# Searching over share of P replaced by N for a target shear modulus in AlP (zinc blende)

Using PBEsol in Quantum ESPRESSO, I searched for the share of P replaced by N that brings the shear modulus of AlP (zinc blende) to 49 GPa, within 4 GPa. The available settings are 0, 25, 50, 75 and 100 %. No runs are possible between or beyond these values.

The first run, at 25 %, gave 55 GPa. The value is too high, and one run alone does not show the direction. A second run at 50 % gave 60 GPa.

Wrong direction. On the other side, at 0 %, I got 46 GPa. Since this lies within the tolerance, no further runs were needed. The search took three runs in total. Interpolating between the runs, I estimate that exactly 49 GPa would be reached at about 8.3 %.